Searching among crystals that contain zinc for a prescribed band gap

This search targets a band gap of 5.30 eV, within 0.20 eV, among 14 crystals that contain zinc. Each candidate is calculated separately with r2SCAN in GPAW. The structures used here were obtained from an earlier relaxation with PBEsol.

The mean atomic mass of each candidate is already known and listed below.

| candidate | mean atomic mass (u) |
|---|---|
| Zn2TeS (R3m) | 73 |
| VZnAs (C2) | 64 |
| ZnGaPS (R3m) | 50 |
| ZnGa4CdO8 (F-43m) | 42 |
| Zn4Te3O (Cm) | 83 |
| Zn2Co2Ru2SiGe (P-4m2) | 69 |
| Mg3Zn2CdSe6 (P3m1) | 66 |
| ZnSO4 (F-43m) | 27 |
| VZn3 (Cu3Au type) | 62 |
| ZnAg2SnS4 (Ama2) | 66 |
| Zn2Cu4SiGeS8 (C2) | 46 |
| HfZn2GeO6 (R3) | 48 |
| ZnSnO3 (R32) | 46 |
| MgZn3O4 (P3m1) | 36 |

The choice of the next candidate follows a trend seen in earlier results for crystals that contain zinc: a higher mean atomic mass mostly accompanies a smaller band gap.

We start with MgZn3O4, which gives 1.51 eV.

This is too low, so a crystal with a lower mean atomic mass follows: ZnSO4, with 27 u. It gives 5.29 eV.

The search concludes with this crystal, which matches the target.